# Finding the pressure that gives Mg4GaCuO6 (P2/m) the density we want

At what pressure does the density of Mg4GaCuO6 (P2/m) reach 4.81 g/cm³, to within 0.01 g/cm³? In this example we answer that question with SevenNet-l3i5 calculations in SevenNet. Only the following settings are available for the runs: 0, 2, 4 and 8 GPa.

Our first calculation is at 2 GPa. The result is 4.63 g/cm³. So far the value is too low. Since pressure raises the density, the next setting to try is 4 GPa, which gives 4.70 g/cm³. The last two runs define a straight line, which crosses the target near 7.1 GPa. The closest setting on offer is 8 GPa. It gives 4.81 g/cm³. The result is close enough to the target value of 4.81 g/cm³, so no further runs are needed.